The aim is the strain along [010] under uniaxial stress at which the volume per atom of Mo4TeSe4S3 (Cm) comes to 19.256 Å³, within 0.020 Å³. The runs use PBE+D3(BJ) in VASP. No setting other than -1.6, -0.8, 0, +0.8 and +1.6 % can be run.

A first calculation at +1.6 % returns 19.545 Å³.
It is known that stretching a crystal usually gives it more volume. The value so far is too high, so the search continues with 0 %, which yields 19.354 Å³.
Drawing a straight line through the last two points puts the target near −0.82 %. At −0.8 %, the nearest available setting, the value is 19.254 Å³.
That result meets the target of 19.256 Å³ within the tolerance. The search stops after three runs.